# Target band gap among crystals of three elements

This page records a search among 12 crystals of three elements for a band gap of 1.505 eV, within 0.080 eV. Each candidate is calculated in turn with PW91 in PySCF 2.15.1. All structures had been relaxed beforehand, with PBE. The table below gives the known mean atomic mass of every candidate.

\begin{tabular}{lr}
\hline
candidate & mean atomic mass (u) \\
\hline
LiErHg2 (Heusler) & 143.8 \\
Cs3Sb2Br9 (P-3m1) & 97.2 \\
AlGa5P6 (P3m1) & 46.8 \\
MgAgF3 (cubic perovskite) & 37.8 \\
In2AsP (P3m1) & 83.9 \\
Eu3GaO (Pm-3m) & 108.3 \\
BaTiO3 (P4mm) & 46.6 \\
Al2AsP (P3m1) & 40.0 \\
Cd2AsCl (P3m1) & 83.8 \\
Ga2AsP (P3m1) & 61.3 \\
PbTiO3 (cubic perovskite) & 60.6 \\
GaIn3O6 (R3) & 51.0 \\
\hline
\end{tabular}

The candidates were chosen with the help of a trend seen in earlier results for crystals of three elements: where the mean atomic mass is higher, the band gap is mostly smaller. A first calculation for Ga2AsP yields 0.628 eV. With the result below the target, MgAgF3 is calculated next, as its mean atomic mass of 37.8 u is lower. This yields 2.071 eV. Fitting a straight line to the last two results gives a mean atomic mass of about 47.0 u. So AlGa5P6 is next, at 46.8 u. Its result is 1.551 eV. The target of 1.505 eV is met within the tolerance, so this crystal is the one that was looked for.